Among 14 films that contain tantalum, the search is for a crystal with an ionisation energy of 7.01 eV, within 0.10 eV, and the candidates are taken one by one and calculated with PBEsol using Quantum ESPRESSO 7.5.

Earlier calculations have already provided the band gap for every candidate, and these values are collected below.

| candidate | crystal structure | film | band gap (eV) |
|---|---|---|---|
| TaCuO3(11-20) | R-3c | 7.8 Å | 1.372 |
| LaTaO4(010) | Cmc2_1 | 7.3 Å | 3.254 |
| TaNbO5(010) | P2_1/m | 5.7 Å | 2.262 |
| Ta3P3Se2O13(100) | – | 10 Å, Se at the surface | 0.803 |
| TaCrO4(110) | I4_1md | 9.3 Å | 0.755 |
| Li4TaAlO6(010) | Amm2 | 5.2 Å | 3.185 |
| Na2TaNbO6(11-20) | R-3 | 5.5 Å | 3.474 |
| TaNO(001) | P2_1/c | 5.1 Å | 1.955 |
| LiTaO3(100) | Cmcm | 6.6 Å | 4.290 |
| TaBiTe4(100) | Pmn2_1 | 7.8 Å | 0.495 |
| YTaO4(100) | P2_1 | 10.2 Å | 2.980 |
| Ta3P3S2O13(100) | – | 10 Å, S at the surface | 1.445 |
| LaTaN2O(110) | Fmmm | 11.2 Å | 1.186 |
| Ta2O5(001) | C2/c | 8.0 Å | 2.974 |

For films that contain tantalum, earlier results indicate that a larger band gap mostly comes with a higher ionisation energy. This relation is used to direct the search. The first crystal calculated is Ta2O5(001), which gives 8.35 eV. Because the value exceeds the target, Ta3P3S2O13(100) is tried next, since its band gap of 1.445 eV is smaller. It returns 6.25 eV. The last two results, joined by a straight line, point to a band gap of about 1.998 eV. The search therefore continues with TaNO(001), whose band gap of 1.955 eV is the closest among those left, and obtains 6.94 eV. This crystal is therefore the one that was sought, and the search ends here.